# Identification among crystals of three elements of a crystal with a given density

The question addressed here is which of 12 crystals of three elements reaches a density of 3.327 g/cm³, with a tolerance of 0.100 g/cm³. It is answered by calculating the density with SCAN in VASP 6.6.1, candidate by candidate.

The mean atomic mass of each candidate is already known and is listed below.

| candidate | structure | mean atomic mass (u) |
|---|---|---|
| NbVP2 | Imm2 | 51 |
| Ga2Cu3Ag | P3m1 | 73 |
| NaReS4 | I4_1/amd | 56 |
| GeSn2Pb | P3m1 | 129 |
| SiGe5Sn2 | Pm | 79 |
| TiWO5 | I4mm | 45 |
| TiNbAl6 | Cmmm | 38 |
| ZnAgH2 | P4/mmm | 44 |
| Sr3SiO | Pm-3m | 61 |
| CaSeO4 | I4_1/a | 31 |
| GeSn4C3 | Amm2 | 73 |
| Al2BN3 | P3m1 | 18 |

In earlier results for crystals of three elements, those with a higher mean atomic mass have, for the most part, a higher density. The selection of candidates takes this into account.

The first candidate is Ga2Cu3Ag, whose density comes out as 8.828 g/cm³. With the value too high, Al2BN3 is chosen next for its lower mean atomic mass of 18 u. The calculation returns 3.307 g/cm³. With this result inside the tolerance, the crystal sought has been found after two runs.